## Exercise: the lattice parameter a of KAuSeO6 (P312) as a function of the pressure

For KAuSeO6 (P312), we look for the pressure at which the lattice parameter a comes to 5.062 Å, allowing a deviation of 0.005 Å. Each run uses PBE in ABINIT. Calculations are available only at the following settings: 0, 4, 8 and 12 GPa.

A first calculation at 0 GPa returns 5.107 Å. Physics tells us that pressure usually shortens the lattice parameters. With the current value too high, the search moves to 4 GPa, which gives 5.061 Å. This is within the tolerance, so the search ends.